The volume per atom of Ba2ZrSnO6 (P4/mmm) is to be brought to 14.935 Å³, within 0.040 Å³, by adjusting the biaxial strain in the (110) plane. All runs use rigid-ion Morse in LAMMPS. Results can be obtained at 0, +1.2, +2.4 and +3.6 %. Intermediate or additional settings are not available.

The search begins at 0 %, which gives 14.410 Å³. At this stage the result is too low. It is known that stretching a crystal usually gives it more volume. The search therefore moves to +1.2 %, where the value is 14.656 Å³. From the last two runs, a linear estimate puts the target at approximately +2.6 %. The nearest setting that can be used is +2.4 %, which gives 14.910 Å³. The value is sufficiently close to the target of 14.935 Å³, and the search is complete after three runs.